# Locating the biaxial strain in the (010) plane that gives AuGe4 (Ccce) a chosen density

This brief seeks the biaxial strain in the (010) plane that brings the density of AuGe4 (Ccce) to 8.361 g/cm³ within 0.010 g/cm³, using PBEsol in CP2K. Runs can be performed only at -1.2, 0, +1.2 and +2.4 %.

First run: 8.477 g/cm³ at -1.2 %.

Current value: too high. As stretching a crystal usually lowers its density, the search turns to +1.2 %, which returns 8.329 g/cm³.

Since the results at -1.2 % and +1.2 % bracket the target, 0 % is tried next and gives 8.397 g/cm³.

The search ends without a match. The target of 8.361 g/cm³ falls between the results for neighbouring settings 0 % and +1.2 %, yet both miss the tolerance. +1.2 % comes closest, with 8.329 g/cm³, and linear interpolation puts the target near +0.6 %.